# A target band gap among crystals that contain fluorine

Target: a band gap of 5.1 eV, within 0.2 eV. Candidates: 12 crystals that contain fluorine. Each is calculated in turn with LDA, using GPAW 26.7.0. Before these calculations, each structure was relaxed with PBEsol. Known beforehand is the mean atomic mass of every candidate:

\begin{tabular}{lrr}
\hline
candidate & structure & mean atomic mass (u) \\
\hline
RbNaMgF4 & P4/mmm & 29.8 \\
SrMgF4 & P4/mmm & 31.3 \\
LiAuF6 & R-3 & 39.7 \\
CsRbMg2F6 & P4/mmm & 38.1 \\
BaMnF6 & R-3m & 38.3 \\
Tl2SnF6 & P-3m1 & 71.3 \\
Be3CdF8 & C2/m & 24.3 \\
SrClF & P4/nmm & 47.4 \\
AuAsF4 & Pmn2\_1 & 58.0 \\
LiMgF3 & cubic perovskite & 17.6 \\
KBe2BO3F2 & R32 & 17.1 \\
NaIO2F2 & Cmcm & 36.6 \\
\hline
\end{tabular}

For crystals that contain fluorine, a higher mean atomic mass has mostly gone with a smaller band gap in earlier results, and the choice follows this. The search starts with LiMgF3, which gives 5.7 eV. The result is above the target. A higher mean atomic mass is needed, so Be3CdF8 (24.3 u) comes next and gives 5.1 eV. This matches the target of 5.1 eV, so this crystal is the one sought. The search ends after two runs.